This search determines the biaxial strain in the (010) plane that brings the volume per atom of BaSrTi2O6 (Amm2) to 12.521 Å³, within 0.020 Å³. Calculations use PBEsol and are performed in VASP. Runs are available only at the following settings: -1, -0.5, 0, +0.5 and +1 %.

Run 1, at -0.5 %: 12.226 Å³.

As stretching a crystal usually gives it more volume, a value that is too low indicates on which side to continue. The next run uses 0 % and yields 12.318 Å³.

The last two results, joined by a straight line, put the target near +1.10 %. The run is made at +1 %, the closest available setting, and gives 12.508 Å³.

The result agrees with the target of 12.521 Å³ within the tolerance. The search is complete after three runs.